Picking a crystal from crystals with the Heusler structure to match a set minimum optical phonon frequency

Here I look among 14 crystals with the Heusler structure for one with a minimum optical phonon frequency of 93.51 cm⁻¹ within 6.00 cm⁻¹, calculating each candidate in turn with PET-OMat-S in UPET. The table below shows the bulk modulus for every candidate, taken from earlier calculations.

```json
[
  {"candidate": "CrCo2Si", "bulk modulus (GPa)": 217.1},
  {"candidate": "Mn2MoSi", "bulk modulus (GPa)": 263.6},
  {"candidate": "Ac2ZnHg", "bulk modulus (GPa)": 40.6},
  {"candidate": "ZnNi2Ge", "bulk modulus (GPa)": 146.1},
  {"candidate": "TiCu2Ag", "bulk modulus (GPa)": 128.9},
  {"candidate": "AlCo2Ag", "bulk modulus (GPa)": 150.0},
  {"candidate": "MgCdAg2", "bulk modulus (GPa)": 68.1},
  {"candidate": "Al2AuPd", "bulk modulus (GPa)": 139.8},
  {"candidate": "In2NiAg", "bulk modulus (GPa)": 80.2},
  {"candidate": "TbGaAg2", "bulk modulus (GPa)": 75.2},
  {"candidate": "FeCo2Si", "bulk modulus (GPa)": 185.5},
  {"candidate": "AlGaRu2", "bulk modulus (GPa)": 197.7},
  {"candidate": "AlNi2W", "bulk modulus (GPa)": 210.3},
  {"candidate": "MnAlFe2", "bulk modulus (GPa)": 227.6}
]
```

In earlier results for crystals with the Heusler structure, the minimum optical phonon frequency is mostly higher when the bulk modulus is higher. This tells me which candidate to try. My first choice is CrCo2Si, which gives 230.56 cm⁻¹. The result is above the target. Next I try MgCdAg2, whose bulk modulus is lower (68.1 GPa), and obtain 85.01 cm⁻¹. A straight line through the last two results puts the target at a bulk modulus of about 76.8 GPa. Of the crystals left, TbGaAg2 comes nearest (75.2 GPa), and it gives 90.85 cm⁻¹. This crystal meets the requirement, and the search ends.